## Finding the share of W replaced by Re that gives W3MoO12 (P4mm) a chosen formation energy

The aim is to find the share of W replaced by Re at which the formation energy of W3MoO12 (P4mm) reaches -2.1203 eV/atom, within 0.0200 eV/atom. Calculations with PBEsol in Quantum ESPRESSO answer this. The calculations are available only at the following settings: 0, 33.3, 66.7 and 100 %.

The first run, at 100 %, gives -1.8034 eV/atom.

The first run was made at an extreme setting. Its result was too high. This left only the settings on one side as candidates. The next choice was 33.3 %, which gave -2.0091 eV/atom.

A larger step in the same direction is needed. The run at 0 % gives -2.1303 eV/atom.

With this result, the target of -2.1203 eV/atom is met within the tolerance. The search is complete.

An interpolation between the runs places the exact value of -2.1203 eV/atom at about 2.7 %.

The table below lists every run described above, in the order in which it was made.

| share replaced (%) | formation energy (eV/atom) |
|---|---|
| 100 | -1.8034 |
| 33.3 | -2.0091 |
| 0 | -2.1303 |